This search asks which strain along [110] under uniaxial stress gives SrLi4Se2Br2 (P4/mmm) a uniaxial stress of -0.33 GPa, to within 0.06 GPa. Each step is a PBE calculation in VASP 6.6.1. Only the settings -1.5, -0.75, +0.75 and +1.5 % are available for calculation.

Starting at +0.75 %, we get 0.29 GPa.

So far the result is too high, and physics points the way: more stretching needs more tensile stress. The search therefore tries -0.75 % and obtains -0.30 GPa. This result lies close enough to the target of -0.33 GPa, and the search ends after two runs.